This search looks among 12 antimony-doped crystals for a change in volume per atom of 1.38 % within 0.20 %. Each candidate is calculated in turn with PET-OMat-S in UPET. Each candidate's distance to the site's neighbours, taken from earlier calculations, appears in the following table.

```json
[
  {"candidate": "Zn3CdTe2Se2", "crystal structure": "Cmm2", "defect": "Sb-doped, cell of 32 atoms", "mean distance to neighbours (Å)": 2.884},
  {"candidate": "ZnTe", "crystal structure": "zinc blende", "defect": "Sb-doped, cell of 32 atoms", "mean distance to neighbours (Å)": 2.590},
  {"candidate": "Mg4TeS3", "crystal structure": "Pm", "defect": "Sb-doped, cell of 32 atoms", "mean distance to neighbours (Å)": 2.782},
  {"candidate": "Si3Ge2Sn", "crystal structure": "P3m1", "defect": "Sb-doped, cell of 24 atoms", "mean distance to neighbours (Å)": 2.625},
  {"candidate": "ZrHfS4", "crystal structure": "P2_1/m", "defect": "Sb-doped, cell of 24 atoms", "mean distance to neighbours (Å)": 2.739},
  {"candidate": "LaTeF", "crystal structure": "P4/nmm", "defect": "Sb-doped, cell of 24 atoms", "mean distance to neighbours (Å)": 3.505},
  {"candidate": "Mg4SiGeO8", "crystal structure": "P3m1", "defect": "Sb-doped, cell of 28 atoms", "mean distance to neighbours (Å)": 2.362},
  {"candidate": "Cs2ZrI6", "crystal structure": "Fm-3m", "defect": "Sb-doped, cell of 36 atoms", "mean distance to neighbours (Å)": 3.025},
  {"candidate": "Sr4SnO6", "crystal structure": "R-3c", "defect": "Sb-doped, cell of 44 atoms", "mean distance to neighbours (Å)": 2.050},
  {"candidate": "TiSiC2", "crystal structure": "R3m", "defect": "Sb-doped, cell of 28 atoms", "mean distance to neighbours (Å)": 2.148},
  {"candidate": "CoRh2O4", "crystal structure": "spinel", "defect": "Sb-doped, cell of 28 atoms", "mean distance to neighbours (Å)": 2.155},
  {"candidate": "Mg2SiSnO6", "crystal structure": "R3", "defect": "Sb-doped, cell of 40 atoms", "mean distance to neighbours (Å)": 2.021}
]
```

Guiding the choice is a rule from earlier results for antimony-doped crystals: as distance to the site's neighbours rises, change in volume per atom mostly falls.

1. The first candidate is Sb-doped Mg4SiGeO8, with a change in volume per atom of 6.34 %.
2. Since the result is too high, Sb-doped LaTeF is chosen next for its larger distance to the site's neighbours of 3.505 Å, and it gives −0.25 %.
3. Since the result is too low, Sb-doped Cs2ZrI6 is chosen next for its smaller distance to the site's neighbours of 3.025 Å, and it gives 1.12 %.
4. Next, Sb-doped Zn3CdTe2Se2 is chosen, since its distance to the site's neighbours of 2.884 Å lies nearest to the 2.934 Å given by a straight line through the last two results. It gives 1.31 %.

This crystal is the one that was looked for, and the search ends here.